# Selecting one of the crystals that contain tellurium by band gap

I looked among 12 crystals that contain tellurium for a band gap of 0.56 eV, within 0.06 eV. The band gap was calculated for one candidate after another, with PBE+D3(BJ) in CP2K. For the structures I relied on a prior relaxation with r2SCAN. For all candidates, the mean atomic mass was known beforehand. It is listed here.

```
candidate	mean atomic mass (u)
MgCd2Te3 (Imm2)	105.3
Mg2Cd4Te5S (Cm)	97.4
K2TeBr6 (P4/mnc)	76.1
SiGeSn2Te8 (Pmmm)	113.2
GaAgTe2 (I-42d)	108.2
Cd2Hg2Te3Se (R3m)	136.0
MgCd2TeS2 (Cc)	73.5
Zn3TeSeS (P3m1)	72.5
MgCd2HgTe4 (Cm)	120.0
Cs2Te3 (Cmc2_1)	129.7
LiInTe2 (I-42d)	94.2
Mg2ZnCd2HgTe6 (C2)	108.8
```

For crystals that contain tellurium, earlier results indicate that a higher mean atomic mass mostly goes with a smaller value of band gap, and I chose the candidates with this in mind.

1. My first calculation was for Mg2Cd4Te5S. The result is 0.93 eV.
2. The result lies above the target, so the next candidate was Mg2ZnCd2HgTe6, with a higher mean atomic mass of 108.8 u. Its result is 0.81 eV.
3. A straight line through the last two results puts the target at a mean atomic mass of about 132.5 u. Of the remaining candidates, Cs2Te3 comes nearest, at 129.7 u. It gives 0.52 eV.

So this is the crystal that the search was meant to find, reached after three runs.